**A worked example: pressure and the lattice parameter a of Al4Sb2AsP (Pmm2)**

Our question: at what pressure does the lattice parameter a of Al4Sb2AsP (Pmm2) reach 4.10 Å, within 0.01 Å? We answer it with PET-MAD-S 1.6 calculations in UPET. Keep in mind that we cannot pick any setting we like. Runs exist for 0, 2, 4 and 8 GPa and nothing else.

The first run is at 0 GPa. It gives 4.14 Å. So far the value is too high. Since pressure usually shortens the lattice parameters, the search moves to 4 GPa. That run gives 4.06 Å.

From a straight line through the last two results, we expect the target near 2.0 GPa. The nearest setting on offer is 2 GPa. There we get 4.10 Å. The result lies within the tolerance. The search is over after three runs.